**Which of the crystals that contain palladium has the wanted formation energy**

MACE-MPA-0 calculations in MACE are used to find, among 14 crystals that contain palladium, one with a formation energy of -0.699 eV/atom. A result within 0.030 eV/atom counts as a match. Candidates are calculated one by one. The volumes per atom of the candidates come from earlier calculations. They are as follows.

| candidate | structure | volume per atom (Å³) |
|---|---|---|
| Co2PdIrSi4 | Pm | 13.154 |
| PdWGe | P-62m | 14.980 |
| BaCaPd4As4 | I4/mmm | 20.747 |
| PdRu3Si4 | Amm2 | 13.499 |
| TiPd2Sn | Heusler | 16.939 |
| FePd2Ir | Heusler | 14.998 |
| LaNiPd4 | Cmmm | 18.172 |
| CaHfPd4P4 | C2/m | 16.261 |
| CoNiPd2Si2Sn2 | Pm | 16.047 |
| CoPdIr2Si8 | R-3m | 15.135 |
| KLaPdO3 | C2/m | 16.786 |
| PdSiAs | half-Heusler | 17.866 |
| NiPd2MoGe2 | P-4m2 | 15.036 |
| MnFeNi5Pd | P4/mmm | 11.993 |

Among crystals that contain palladium, those with a larger volume per atom mostly have a lower formation energy. The search uses this as a guide. First candidate: TiPd2Sn, with a formation energy of -0.605 eV/atom. The result is above the target. The next candidate should have a larger volume per atom. PdSiAs, at 17.866 Å³, gives -0.117 eV/atom. The run for PdSiAs went the wrong way. The volume per atom evidently does not settle the outcome by itself. A crystal with a larger volume per atom is required because the result lies above the target. BaCaPd4As4, with a volume per atom of 20.747 Å³, is calculated next and gives -0.725 eV/atom. That is close enough to -0.699 eV/atom. This crystal is the one looked for.